Task: pick out, from 10 crystals of space group P3m1, one with a c-axis lattice thermal conductivity at 300 K of 45.1 W/(m K) (within 2.0 W/(m K)). The c-axis lattice thermal conductivity at 300 K comes from PBEsol runs in VASP, one crystal per run.

The table shows the Debye temperature for every candidate, taken from earlier calculations.

| candidate | elastic Debye temperature (K) |
|---|---|
| AlBN2 | 1070.6 |
| MgZn2TeSe2 | 231.8 |
| In6SbAs3P2 | 236.2 |
| Al2AsP | 434.8 |
| GaAlSb2 | 263.6 |
| B3SbAsP | 643.1 |
| ZnCdSeS | 237.0 |
| MgCdTe2 | 165.6 |
| ScAl2N3 | 627.6 |
| AlIn3P4 | 324.9 |

In crystals of space group P3m1, Debye temperature and c-axis lattice thermal conductivity at 300 K mostly move together. Those with a higher Debye temperature tend to have a higher c-axis lattice thermal conductivity at 300 K. We choose with this in mind.

GaAlSb2 comes first. Its c-axis lattice thermal conductivity at 300 K is 21.5 W/(m K). A higher Debye temperature should bring the value up. So we try Al2AsP, at 434.8 K. The result is 35.4 W/(m K). The last two results, joined by a straight line, point to a Debye temperature of roughly 554.3 K. Next: ScAl2N3 (627.6 K), result 46.4 W/(m K). The search ends here. This crystal is the one.